Search over biaxial strain in the (010) plane for a chosen in-plane stress in FeAs (Pnma)

The aim is to find the biaxial strain in the (010) plane at which the in-plane stress of FeAs (Pnma) reaches 4.72 GPa, to within 0.60 GPa. The in-plane stress is calculated with PBE in VASP. Calculations are available only at the following settings: -2.4, -1.2, +1.2 and +2.4 %.

The search begins at +1.2 %, which gives 3.08 GPa. The next run uses +2.4 % and gives 5.90 GPa. This choice follows from the value so far being too low, since more stretching needs more tensile stress. Neither +1.2 % nor +2.4 %, which are neighbouring settings, gives a result within the tolerance, although the target of 4.72 GPa lies between their values. The better of the pair is +2.4 %, giving 5.90 GPa. Interpolating linearly, the target would be met at about +1.9 %.